# Solution sheet: maximum lasting d-shell moment of crystals of space group Pmn2_1

The candidates are 8 crystals of space group Pmn2_1. The goal is a maximum lasting d-shell moment of 0.13 μB, within 0.01 μB. We calculate the maximum lasting d-shell moment of one candidate after another, with PBEsol+DMFT in w2dynamics. The geometries used here were relaxed with another method, r2SCAN. DMFT describes the paramagnet at 600 K. The maximum instantaneous d-shell moment of every candidate is known from earlier calculations. Here they are.

| candidate | max. instantaneous moment of a d shell (μB) |
|---|---|
| TiNiSiGe | 1.639 |
| VWO4 | 2.181 |
| NiPtSiGe | 0.986 |
| NiPtSi2 | 0.981 |
| TiCoSiGe | 1.639 |
| CoPtSiGe | 1.363 |
| HfNiSi2 | 0.974 |
| NbRuO4 | 1.384 |

Earlier results for crystals of space group Pmn2_1 help here. In these, the maximum lasting d-shell moment is mostly larger when the maximum instantaneous d-shell moment is larger. Start with HfNiSi2. The result is 0.02 μB. Below the target. The next candidate, NiPtSiGe, has a larger maximum instantaneous d-shell moment of 0.986 μB. It gives 0.04 μB. The value is too low. A larger maximum instantaneous d-shell moment should help, so we try CoPtSiGe (1.363 μB). It gives 0.09 μB. The result is below the target. We pick a crystal with a larger maximum instantaneous d-shell moment. This is NbRuO4, at 1.384 μB. It gives 0.35 μB. Step back over the results. The rule and the values so far bound the maximum instantaneous d-shell moment from 1.363 μB to 1.384 μB. No untried candidate fits inside these bounds. Best value reached: 0.09 μB, for CoPtSiGe. Runs made in total: four runs.